CuSe (P6_3/mmc): locating the pressure that yields a chosen volume per atom

For CuSe (P6_3/mmc), the pressure is sought at which the volume per atom equals 17.46 Å³ to within 0.09 Å³. The volume per atom is calculated with PET-OMAD-S using UPET 0.3.1. Calculations could be carried out only at the following settings: 0, 2.5, 5 and 10 GPa.

The first run, at 0 GPa, gave 19.37 Å³. The present result is too high, and because pressure lowers the volume per atom, the appropriate side of the range is clear. The next run, at 2.5 GPa, returned 18.79 Å³. The last two results, joined by a straight line, indicate roughly 8.2 GPa. At 10 GPa, the closest setting, the result was 17.48 Å³. The result at 10 GPa, 17.48 Å³, falls within the tolerance. The target of 17.46 Å³ was thus met after three runs.